Which of 10 crystals that contain aluminium has an effective hole mass of 0.28 mₑ, within 0.05 mₑ? To answer this, the candidates are calculated one at a time with LDA in CP2K 2026.2. The structures used here come from an earlier relaxation with PBE.

Earlier calculations give the minimum direct gap for every candidate. They are listed below.

```
candidate	structure	minimum direct gap (eV)
AlGaBP3	P3m1	0.7
Sc4AlInN6	C2	1.7
Al4GaIn2P7	Imm2	1.3
AlGa2In3N6	Cm	0.6
AlInO3	P6_3/mmc	2.3
YAl3B2N6	P3m1	2.5
AlGa2InO6	Cm	1.9
Al2GaN3	P3m1	2.8
Sc2AlIn2BN6	Cm	1.4
ScAl2InN4	P3m1	1.6
```

Earlier results for crystals that contain aluminium show that those with a larger minimum direct gap mostly have a larger effective hole mass. This guides the choice.

The search starts with AlInO3. It gives 1.45 mₑ. The value is too high. So the search moves to a smaller minimum direct gap. The next candidate is Al4GaIn2P7 (1.3 eV), which gives 0.35 mₑ. Since this is too high, AlGaBP3 is chosen next. Its minimum direct gap, 0.7 eV, is smaller. It gives 0.32 mₑ. This is the crystal that was looked for. The search ends here.